GaP (wurtzite): the biaxial strain in the (0001) plane needed for a target volume per atom

For GaP (wurtzite), the biaxial strain in the (0001) plane is sought that brings the volume per atom to 20.50 Å³, within 0.03 Å³, using PBE calculations in VASP 6.6.1. Calculations are available only at -1.5, -1, -0.5 and 0 %.

The first run, at 0 %, gives 20.84 Å³. It is known that stretching a crystal usually gives it more volume. The value so far is too high, so the search continues with -0.5 %, which yields 20.67 Å³. A straight line through the two latest results meets the target near -1.00 %, so the next run uses -1 % and gives 20.50 Å³. This matches the target within the tolerance. The search ends here, after three runs.